Which of 8 crystals of space group Cmcm that contain germanium has a lattice parameter a of 5.1357 Å, within 0.0600 Å? We calculate the lattice parameter a with PBE in CP2K, one candidate at a time. The following table lists the mean atomic mass of each candidate, which is known beforehand.

| candidate | mean atomic mass (u) |
|---|---|
| MoSiGe | 65.55 |
| WSiGe | 94.85 |
| BaGe | 104.98 |
| YGe | 80.77 |
| ScGe | 58.79 |
| MgGe2O5 | 31.20 |
| HfTiCu2Ge2 | 83.12 |
| NbGe2 | 79.39 |

Earlier results for crystals of space group Cmcm that contain germanium show that those with a higher mean atomic mass mostly have a larger lattice parameter a. This guides the choice of candidates.

The search starts with WSiGe. Its lattice parameter a is 4.6548 Å. We are below the target and move to BaGe, whose mean atomic mass of 104.98 u is higher. This gives 5.1352 Å. This crystal matches the target 5.1357 Å and ends the search after two runs.